The question is which of 12 crystals that contain selenium has a band gap of 1.406 eV, within 0.100 eV. I calculated the band gap for one candidate at a time, with GLLB-SC in GPAW. The geometries come from an earlier relaxation with PBE. That is not the method behind the values here. This table lists the known mean atomic mass of every candidate.

```
candidate	mean atomic mass (u)
GeSn2Te2Se (P2_1/m)	107
ZnBeSe2 (I-42d)	58
Mg2Hg2TeSe3 (Cm)	102
Cd4SeS3 (P-43m)	78
Zn2SeS (Pmc2_1)	60
MgZn2CdSe4 (P-42m)	73
Zn2TeSe (P-4m2)	84
Cd4Se3S (P-43m)	90
Zn7HgSe4S4 (Pm)	69
LiIn2CuSe4 (I-4)	77
Mg3CdSe4 (P-43m)	63
Zn3Te2Se (I-4m2)	88
```

I went by a trend seen in earlier results for crystals that contain selenium. Those with a higher mean atomic mass mostly have a smaller band gap. The search began with GeSn2Te2Se. That gives 0.500 eV. The result is below the target. I moved to a crystal with a lower mean atomic mass, Cd4Se3S with 90 u. It comes out at 1.489 eV. That settles it, after two runs in total.